I want the pressure at which Mo (bcc) has a Fermi velocity of 8.094 ×10⁵ m/s, to within 0.006 ×10⁵ m/s. To find it, I run PBEsol calculations in GPAW. I can only carry out calculations at 0, 1.5, 3 and 4.5 GPa and at no other setting.

The first run, at 0 GPa, gives 8.009 ×10⁵ m/s. Starting from the extreme setting gave a value that is too low, so I move inward to 3 GPa. The result is 8.092 ×10⁵ m/s. This is within the tolerance, so the search ends here after two runs.